### Which of the films that contain silicon has the wanted work function

PBE calculations in Quantum ESPRESSO are used to find, among 9 films that contain silicon, one with a work function of 4.161 eV. A result within 0.030 eV counts as a match. Candidates are calculated one by one.

Below is the mean nearest-neighbour distance for every candidate. These values were calculated earlier.

```
candidate	crystal structure	film	mean nearest-neighbour distance (Å)
Co3Ni2Si5(110)	–	10 Å, Ni at the surface	2.3848
SrAl2Si2(10-11)	P-3m1	9.8 Å	2.6073
PdSi(001)	P4/nmm	10.1 Å	2.4547
W2MoSi6(001)	C222	6.6 Å	2.5357
Ta2NbSi3Ge3(001)	C2	6.7 Å	2.6253
TiSi2(100)	Fddd	4.8 Å	2.4607
CaSi(001)	Cmcm	15.6 Å	2.7473
NiPtSiGe(010)	P2_1/m	5.4 Å	2.3256
NiPdSiGe(010)	Pmc2_1	12.1 Å	2.3736
```

The choice is guided by earlier results for films that contain silicon. In these, a larger mean nearest-neighbour distance mostly comes with a smaller work function. First candidate: W2MoSi6(001), with a work function of 4.343 eV. This is too high. A crystal with a larger mean nearest-neighbour distance is next: SrAl2Si2(10-11), with 2.6073 Å. It gives 4.165 eV. That is close enough to 4.161 eV. This crystal is the one looked for.